The mean nearest-neighbour distance of V2W2CN3 (Pmm2) as a function of biaxial strain in the (001) plane

At which biaxial strain in the (001) plane does the mean nearest-neighbour distance of V2W2CN3 (Pmm2) come to 2.138 Å, within 0.001 Å? We answer this with PW91 calculations in SIESTA. Calculations are available only at -1, 0, +1 and +2 %.

A first run at 0 % returns 2.131 Å.

It is known that stretching a crystal usually moves its atoms apart. As the result was too low, the search moved to +1 % and obtained 2.138 Å. The target of 2.138 Å is thus met within the tolerance, and the search stops here.